The goal was to find, among 13 crystals of space group Cmc2_1, a crystal with a band gap of 4.889 eV, give or take 0.100 eV. Candidates were calculated one by one with PBEsol in Quantum ESPRESSO. The atomic positions and cells came from an earlier relaxation with PBE.

The mean atomic mass was already known for every candidate, as the table below lists.

| candidate | mean atomic mass (u) |
|---|---|
| PdPt2Se3 | 122.2 |
| Ti2N2O | 27.9 |
| SiAs2O5 | 32.2 |
| Si2N2O | 20.0 |
| Al2InP3 | 43.6 |
| CdPb2As2 | 135.3 |
| MoAsP | 67.3 |
| TaAlO4 | 45.3 |
| PdPt2Te3 | 146.6 |
| SiSb2O5 | 44.0 |
| Al2InAs3 | 65.6 |
| Bi2SiO5 | 65.8 |
| Al2InN3 | 35.1 |

This rule held for crystals of space group Cmc2_1 in earlier results: those with a higher mean atomic mass mostly had a smaller band gap. It shaped the order of the search. The first candidate was Al2InP3, with a band gap of 1.704 eV. That was too low, so the next candidate had a lower mean atomic mass: Si2N2O, with 20.0 u. It gave 4.838 eV. This was the crystal in question, since its value lay within the tolerance of the target.